For ScHS2 (Cmc2_1), which biaxial strain in the (010) plane gives a mean nearest-neighbour distance of 1.9599 Å within 0.0009 Å? Calculations with PBE+D3(BJ) in VASP answer this. Results can be obtained only for 0, +0.5, +1 and +1.5 %.

At 0 %, the first calculation gives 1.9481 Å. Current result: too low. From physics, stretching a crystal usually moves its atoms apart. So the search moves to +0.5 %. Result: 1.9540 Å. By a straight line through the last two results, the target lies at about +1.00 %. Closest setting: +1 %. It gives 1.9602 Å. The target was 1.9599 Å. This result is within the tolerance, so the search stops.